For ScAlO3 (C2/m), the biaxial strain in the (001) plane is sought that yields a volume per atom of 11.741 Å³, with a tolerance of 0.030 Å³. Answers are obtained from PBE calculations carried out with CP2K. The available runs are restricted to settings of -1.6, -0.8, 0, +0.8 and +1.6 %.

An initial calculation at 0 % yields 11.487 Å³. The current value is too low. As stretching a crystal usually gives it more volume, the appropriate next setting is +0.8 %, for which the calculation returned 11.623 Å³. A straight line through the last two runs reaches the target at approximately +1.49 %. The nearest available setting, +1.6 %, gives 11.761 Å³. The value thus meets the target of 11.741 Å³ within the stated tolerance, and the search ends here after three runs.